Which of 9 crystals that contain palladium has a transverse speed of sound of 2.364 km/s, within 0.020 km/s? Calculations in LAMMPS 22 Jul 2025 with EAM answer this, one candidate after another. The table below gives the volume per atom for each candidate. These values come from earlier calculations.

```
candidate    structure  volume per atom (Å³)
Fe2Co3Ni2Pd       Pmm2                 11.75
Fe3Pd2          I4/mmm                 12.75
FeCoPd4             Cm                 13.78
Co2Ni8PdPt          Pm                 11.50
ZrCu2Pd         P4/mmm                 14.91
Fe4CoPd5        P4/mmm                 13.32
FePd6Pt           Cmcm                 14.29
Fe7Pd6Pt        P4/mmm                 13.28
Ni2PdPt2          Imm2                 13.30
```

Earlier results for crystals that contain palladium help here. In them, volume per atom and transverse speed of sound mostly move in opposite directions. The choice of candidate follows from this.

1. The first crystal tried is Co2Ni8PdPt. The result is 2.505 km/s.
2. The result is too high. The search moves to a larger volume per atom. The next candidate is Fe2Co3Ni2Pd, at 11.75 Å³. It yields 2.381 km/s.

This is within the tolerance of the target. This crystal is the one we were looking for.